The aim of this part of the work was to locate the pressure for which the mean nearest-neighbour distance of SrSnPb2 (P4/mmm) equals 3.46 Å within a tolerance of 0.01 Å. The calculations were carried out with r2SCAN in VASP. Since runs are possible only at 0, 0.5, 1 and 1.5 GPa, the answer is restricted to these values.

Starting at 0 GPa, we obtain 3.50 Å. It is known that pressure usually brings the atoms closer together. As the current result was too high, this pointed to 1 GPa as the next setting, and the run there gave 3.48 Å. The last step moved the value in the right direction but not far enough, so we continued to 1.5 GPa, which gives 3.46 Å. At 1.5 GPa, the value of 3.46 Å meets the target of 3.46 Å, after three runs in total.